Selecting from films with (111) faces by surface energy

The target is a surface energy of 0.573 J/m², within 0.050 J/m². The candidates are 15 films with (111) faces. Each run uses SevenNet-0 in SevenNet 0.13.0 on one candidate. The table shows the mean nearest-neighbour distance for each candidate. These values were obtained in earlier calculations.

```
candidate      crystal structure    film  mean nearest-neighbour distance (Å)
CeB6(111)                  Pm-3m   9.5 Å                                 1.79
InAg3(111)            Cu3Au type   7.3 Å                                 2.97
Fe3Si(111)            Cu3Au type   8.3 Å                                 2.47
In8Ag3Au(111)              Pm-3m   3.8 Å                                 2.87
Cu3Au(111)            Cu3Au type   8.6 Å                                 2.62
Mg3Pd(111)            Cu3Au type   9.6 Å                                 2.83
SrCa3(111)            Cu3Au type   9.7 Å                                 3.93
Co3Pt(111)            Cu3Au type   4.2 Å                                 2.44
Au(111)                      fcc  11.8 Å                                 2.95
Al(111)                      fcc   7.0 Å                                 2.82
Fe3Pt(111)            Cu3Au type   4.3 Å                                 2.51
MgCd3(111)            Cu3Au type  10.3 Å                                 3.13
PbF2(111)               fluorite   3.5 Å                                 2.58
PdSe2(111)                  Pa-3   7.3 Å                                 2.46
Pt3O4(111)                 Pm-3n   4.8 Å                                 1.94
```

Within films with (111) faces, the surface energy is mostly lower where the mean nearest-neighbour distance is larger. This rule from earlier results directs the search.

A first calculation for Mg3Pd(111) yields a surface energy of 0.672 J/m². The target is lower than this. A larger mean nearest-neighbour distance is needed. Au(111), with 2.95 Å, yields 0.718 J/m². The result for Au(111) departs from the expected trend. The mean nearest-neighbour distance does not account for everything. Further candidates follow. Since the value was above the target, MgCd3(111) was tried next, with a larger mean nearest-neighbour distance of 3.13 Å. The result was 0.410 J/m². A linear estimate from the last two results gives a mean nearest-neighbour distance of about 3.03 Å. The closest remaining candidate is InAg3(111), with 2.97 Å. Its result is 0.577 J/m². The tolerance is met. The search ends after four runs.